## Search of crystals of space group Cm that contain phosphorus for a wanted volume per atom

Calculations with GFN1-xTB in tblite 0.8.0 were used to find, among 14 crystals of space group Cm that contain phosphorus, one whose volume per atom is 12.4 Å³, within 0.2 Å³. One candidate was calculated at a time. The candidates are listed below together with their mean atomic mass, known from before.

| candidate | mean atomic mass (u) |
|---|---|
| B3AsP2 | 28 |
| Al6As5P | 47 |
| Al4In4P7N | 50 |
| In6As5P | 91 |
| Ga3InAs2P2 | 67 |
| In8SbAsP6 | 81 |
| Al2Ga2InAsP4 | 51 |
| Ga6As5P | 69 |
| AlGa3As3P | 61 |
| AlGa4SbP4 | 55 |
| In6SbP5 | 80 |
| Ga4SbAs4P | 73 |
| AlGa2In2P5 | 55 |
| AlGa4SbAs3P | 68 |

In the search, use was made of earlier results for crystals of space group Cm that contain phosphorus, which show that a larger volume per atom is mostly found together with a higher mean atomic mass.

1. For In6SbP5, the first candidate, the volume per atom came out as 27.7 Å³.
2. To bring the result down, B3AsP2 was taken next, as its mean atomic mass of 28 u is lower. It gave 12.3 Å³.

This crystal is therefore the one that was looked for, and the search was ended there.